# Finding the pressure that gives B2TeS2 (I4_1md) a chosen density

The task is to find the pressure at which B2TeS2 (I4_1md) has a density of 4.24 g/cm³, within 0.01 g/cm³, using PBE in VASP. Calculations are available only at 0, 1.5, 3 and 4.5 GPa.

At 4.5 GPa, the first run gives 4.41 g/cm³.

So far the result is too high, and pressure raises the density. The search therefore continues with 1.5 GPa, giving 4.24 g/cm³. This is within the tolerance, so the search ends after two runs.